You want to know what strain along [010] under uniaxial stress brings the transverse strain of GaIn3Sb2As2 (Pmm2) to 0.134 %, give or take 0.030 %. I find out with LDA in CP2K 2026.2. The available runs cover -1, -0.5, +0.5 and +1 %, with nothing in between.

The first result, at −1 %, is 0.275 %.

The value so far is too high. Since a crystal that is stretched in one direction usually shrinks across it, I move to −0.5 %, which gives 0.141 %.

This lies within the tolerance, so I stop the search.